# Matching a target minimum direct gap within crystals of space group Cm that contain sulfur

Among 12 crystals of space group Cm that contain sulfur, I look for one whose minimum direct gap is 0.247 eV within 0.030 eV. Each candidate gets its own PBE+D3(BJ) calculation in VASP. From earlier calculations I already have the mean nearest-neighbour distance for every candidate:

| candidate | mean nearest-neighbour distance (Å) |
|---|---|
| Pt2Sn2SeS7 | 2.4602 |
| Zr4Se3S5 | 2.5802 |
| In6Te3Se2S | 2.7320 |
| PtSn2Se5S | 2.5175 |
| Mo4Te3SeS4 | 2.4909 |
| PtSn2SeS5 | 2.4763 |
| Sb4Te4SeS | 2.8992 |
| Zr2SeS3 | 2.5439 |
| CdSnS2 | 2.5658 |
| GeSn2Se4S2 | 2.5848 |
| Mo2TeS3 | 2.4501 |
| Cd2SbPS6 | 2.2992 |

For crystals of space group Cm that contain sulfur, earlier results link a larger mean nearest-neighbour distance to a lower value of minimum direct gap in most cases. I pick candidates with this in mind.

For PtSn2SeS5, the first candidate, the minimum direct gap comes out as 1.150 eV. Too high, so I move to a larger mean nearest-neighbour distance and pick Sb4Te4SeS (2.8992 Å). The result is 0.257 eV. That matches the target of 0.247 eV within the tolerance, and I stop after two runs.